The biaxial strain in the (111) plane at which the maximum zone-centre phonon frequency without LO shift of HgSe (zinc blende) equals 122.92 cm⁻¹ within 0.70 cm⁻¹ is sought. Calculations are carried out with PBEsol in VASP. Runs are restricted to the settings -2.4, -1.2, 0 and +1.2 %.

A first calculation at 0 % yields 125.36 cm⁻¹.

With the value too high and the direction unknown, the next run is placed at -1.2 %, where 130.00 cm⁻¹ is found.

The direction of the last step was incorrect. A run in the opposite direction, at +1.2 %, gives 122.68 cm⁻¹.

The search therefore ends, the target of 122.92 cm⁻¹ having been reached within the tolerance after three runs.